Finding the biaxial strain in the (111) plane that gives CsClO4 (F-43m) a set minimum direct gap

We calculate the minimum direct gap of CsClO4 (F-43m) with HSE06@PBE in GPAW at several values of the biaxial strain in the (111) plane until it equals 7.14 eV within 0.01 eV. Before these calculations, the structures were relaxed using PBE. Only the settings 0, +1.2, +2.4 and +3.6 % are available for runs.

A first run at 0 % yields 7.22 eV.

Since the first run, at an end setting, already gave a value that is too high, only one side is left. Next: +1.2 %, giving 7.18 eV.

A linear estimate puts the target at about +2.4 %, so +2.4 % is next and gives 7.14 eV.

This matches 7.14 eV within the tolerance. The search ends after three runs.